In this exercise, we look for the pressure at which Al2CuIr (P4/mmm) has a density of 9.82 g/cm³, to within 0.02 g/cm³. The calculations use LAK in VASP. The settings you can choose from are 0, 2, 4 and 8 GPa, and nothing in between can be run.

We start at 2 GPa and get 9.70 g/cm³. We move to 8 GPa, since the value so far is too low and pressure raises the density. This run gives 10.01 g/cm³. Drawing a straight line through the last two results, we expect the target at about 4.3 GPa. We run at the closest available setting, 4 GPa, and get 9.81 g/cm³. This is within the tolerance, so the search ends here.